**Setting the Drude plasma energy of CoSn (P6/mmm) by strain along [0001] under uniaxial stress**

The Drude plasma energy of CoSn (P6/mmm) depends on the strain along [0001] under uniaxial stress. Target: 4.149 eV, tolerance 0.030 eV. Each run is a PBEsol calculation in VASP. The run grid is fixed at -3, -1.5, 0, +1.5 and +3 %. Points between these settings cannot be run.

We begin at +1.5 % and get 4.195 eV. The value is above target. To find the direction, we run at 0 %. Result: 4.312 eV. Wrong direction. We move to the other side, to +3 %. Result: 4.064 eV. The target 4.149 eV sits between the results for +1.5 % and +3 %. These settings are neighbours, and no setting lies between them. Neither result is within the tolerance. Best result: 4.195 eV, from +1.5 %. Estimated crossing point on a straight line: about +2.0 %.